The aim is to find the share of Al replaced by Ti at which Al2O3 (R-3c) has a lattice parameter a of 5.04 Å within 0.01 Å, using PBEsol calculations in the unnamed plane-wave code. Runs are available only at 0, 25, 50, 75 and 100 %.

The first run, at 75 %, gives 4.99 Å. Too low, but one run gives no direction. A second run at 100 % yields 5.04 Å. The result matches the target of 5.04 Å within the tolerance, so the search stops after two runs.